Sought: a crystal among 11 crystals of three elements whose isotopically pure lattice thermal conductivity at 300 K is 158 W/(m K), within 2 W/(m K). The isotopically pure lattice thermal conductivity at 300 K is obtained with r2SCAN in VASP, for one candidate at a time.

For each candidate, the transverse speed of sound had already been calculated. These values are collected in the table below.

<table>
<tr><th>candidate</th><th>transverse speed of sound (km/s)</th></tr>
<tr><td>Cd4Se3S (P-43m)</td><td>1.7</td></tr>
<tr><td>KTaO3 (cubic perovskite)</td><td>4.4</td></tr>
<tr><td>Ti2N2O (I4/mmm)</td><td>3.8</td></tr>
<tr><td>GaAlN2 (P-4m2)</td><td>5.0</td></tr>
<tr><td>Mg3BN3 (P4/mmm)</td><td>4.6</td></tr>
<tr><td>Ga4As3P (P-43m)</td><td>3.1</td></tr>
<tr><td>AlIn2As3 (P3m1)</td><td>2.6</td></tr>
<tr><td>ZrHfO4 (I4_1/a)</td><td>2.9</td></tr>
<tr><td>HgCdTe2 (P3m1)</td><td>1.4</td></tr>
<tr><td>Zr3HfO8 (I-42m)</td><td>3.1</td></tr>
<tr><td>K3TeF (Pm-3m)</td><td>2.3</td></tr>
</table>

A trend known from earlier results for crystals of three elements was used: a higher transverse speed of sound mostly goes with a higher isotopically pure lattice thermal conductivity at 300 K.

First, ZrHfO4 is calculated, giving an isotopically pure lattice thermal conductivity at 300 K of 3 W/(m K). A crystal with a higher transverse speed of sound is required, as the last value is too low. GaAlN2, whose transverse speed of sound is 5.0 km/s, yields 158 W/(m K). The target of 158 W/(m K) is matched within the tolerance by this crystal, and the search was closed after two runs.